Among 15 crystals that contain oxygen, we search for one with a band gap of 4.00 eV within 0.20 eV. Candidates are computed one by one using LDA in CP2K. Prior to these calculations, the geometries were relaxed using PBEsol.

For every candidate, mean atomic mass is known in advance:

<table>
<tr><th>candidate</th><th>mean atomic mass (u)</th></tr>
<tr><td>La2TiFeO6 (R-3)</td><td>47.75</td></tr>
<tr><td>V2MnO6 (C2/m)</td><td>28.09</td></tr>
<tr><td>Na3VO4 (I-42m)</td><td>22.99</td></tr>
<tr><td>La2AlBiO6 (P4/mmm)</td><td>60.98</td></tr>
<tr><td>AlInO3 (R3c)</td><td>37.96</td></tr>
<tr><td>LaNiO3 (R-3c)</td><td>49.12</td></tr>
<tr><td>InBO3 (R-3c)</td><td>34.73</td></tr>
<tr><td>CrSb2O6 (P-31m)</td><td>43.50</td></tr>
<tr><td>Sc3InO6 (R3)</td><td>34.57</td></tr>
<tr><td>AlPO4 (P3_121)</td><td>20.33</td></tr>
<tr><td>MoO2 (P4_2/mnm)</td><td>42.65</td></tr>
<tr><td>La2NiGeO6 (P4/mmm)</td><td>50.51</td></tr>
<tr><td>Ca3MnO4 (P4/mmm)</td><td>29.90</td></tr>
<tr><td>MgZn2O3 (Imm2)</td><td>33.84</td></tr>
<tr><td>Sc3TiAl2O9 (P4/mmm)</td><td>25.38</td></tr>
</table>

The choice of candidates relies on a trend from earlier results for crystals that contain oxygen: a higher mean atomic mass mostly goes with a smaller band gap.

Starting with MoO2 yields 0.00 eV. Next is AlPO4, whose mean atomic mass of 20.33 u is lower. Its result is 5.53 eV. Linear estimation from the latest pair suggests a mean atomic mass near 26.51 u, so Sc3TiAl2O9 (25.38 u) is next, yielding 0.00 eV. A straight line through the last two results puts the target at a mean atomic mass of about 21.73 u. Closest among those left is Na3VO4 (22.99 u), which gives 3.81 eV. Since this agrees with the target of 4.00 eV, the search ends with this crystal.